Among 9 crystals with the rutile structure, the one with a mean nearest-neighbour distance of 1.4062 Å, within 0.0200 Å, was sought by calculating one candidate after another with r2SCAN+rVV10 in the unnamed code. The candidates are listed below together with their mean atomic mass, known in advance.

\begin{tabular}{lr}
\hline
candidate & mean atomic mass (u) \\
\hline
ZrO2 & 41.07 \\
TiO2 & 26.62 \\
SiO2 & 20.03 \\
RuO2 & 44.36 \\
HfO2 & 70.16 \\
CS2 & 25.38 \\
MgC2 & 16.11 \\
BeC2 & 11.01 \\
IrO2 & 74.74 \\
\hline
\end{tabular}

The choice of candidates was guided by a trend seen earlier for crystals with the rutile structure: where the mean atomic mass is higher, the mean nearest-neighbour distance is mostly larger as well.

For TiO2, the first candidate, the calculated mean nearest-neighbour distance is 1.9460 Å.

Being too high, the result leads to MgC2, a candidate with a lower mean atomic mass of 16.11 u. Its calculation gives 1.5489 Å.

From a straight line through the last two results, the target should lie at a mean atomic mass of about 12.33 u. Among the remaining crystals, BeC2, at 11.01 u, is closest and gives 1.4137 Å.

This is the crystal that was sought, and the search ends here.